At which pressure does the mean nearest-neighbour distance of ZrTaGe2 (Pmm2) reach 2.732 Å, within 0.002 Å? You answer this with LDA calculations in GPAW. For this task, you pick your runs from 0, 2.5, 5 and 10 GPa and from nothing else.

A first calculation at 0 GPa gives 2.752 Å. The current value is too high. From physics we know that pressure usually brings the atoms closer together, so 5 GPa is the sensible next choice. It yields 2.732 Å. That meets the target within the tolerance. The search ends here, after two runs.